The task is to find which of 13 crystals of space group Cm that contain oxygen comes to a density of 4.819 g/cm³, allowing 0.200 g/cm³. The candidates are calculated with PBEsol in VASP 6.6.1, one at a time.

The table below lists the known mean atomic mass for each of the candidates.

<table>
<tr><th>candidate</th><th>mean atomic mass (u)</th></tr>
<tr><td>YAs3O8</td><td>36.81</td></tr>
<tr><td>FeCuSO</td><td>41.86</td></tr>
<tr><td>Al2Ga2GeO8</td><td>30.31</td></tr>
<tr><td>TiCrCO</td><td>31.97</td></tr>
<tr><td>Mn3AlAuO8</td><td>39.75</td></tr>
<tr><td>ZrHf4Ti3O4</td><td>84.40</td></tr>
<tr><td>ZrNb2Pb3O9</td><td>69.51</td></tr>
<tr><td>Ca2MgCd2HgO6</td><td>52.16</td></tr>
<tr><td>NaLiAlCoO4</td><td>22.48</td></tr>
<tr><td>NbAl2SbO8</td><td>33.05</td></tr>
<tr><td>LaSc5Al2O12</td><td>30.48</td></tr>
<tr><td>MgCu7O8</td><td>37.32</td></tr>
<tr><td>NbSb3O10</td><td>44.16</td></tr>
</table>

The choice of candidates was guided by a trend seen in earlier results for crystals of space group Cm that contain oxygen: those with a higher mean atomic mass mostly have a higher density.

For the first candidate, ZrHf4Ti3O4, the calculated density is 10.043 g/cm³. The result lies above the target, so Al2Ga2GeO8 is tried next, as its mean atomic mass is lower (30.31 u). It gives 4.817 g/cm³. This matches the target of 4.819 g/cm³ within the tolerance, so the search among the crystals ends here.